Among 9 crystals that contain tellurium, one with a band gap of 2.2 eV, within 0.1 eV, is sought. Each candidate gets a separate HSE06 calculation in VASP 6.6.1.

From earlier calculations, the candidates have the following formation energies:

| candidate | structure | formation energy (eV/atom) |
|---|---|---|
| In3AuP2Te2 | P-4m2 | -0.303 |
| ZnInAsTe | R3m | -0.478 |
| Al2Ag2TeSe3 | C2 | -0.697 |
| Ga2TeS2 | I4_1md | -0.676 |
| Sr5TeSe4 | I4/m | -2.185 |
| GaAgHg2Te4 | I-4 | -0.333 |
| InAgTeSe | Pc | -0.472 |
| Mg4TeS3 | Cm | -1.376 |
| HgTe | P6_422 | -0.169 |

Within crystals that contain tellurium, earlier results indicate that the band gap is mostly smaller where the formation energy is higher. This guides which candidate comes next. First calculated is In3AuP2Te2: 0.2 eV. Too low, so the search moves to a lower formation energy and takes Mg4TeS3 (-1.376 eV/atom), which yields 2.8 eV. Too high, so the search moves to a higher formation energy and takes Al2Ag2TeSe3 (-0.697 eV/atom), which yields 2.2 eV. This is the crystal the search was looking for.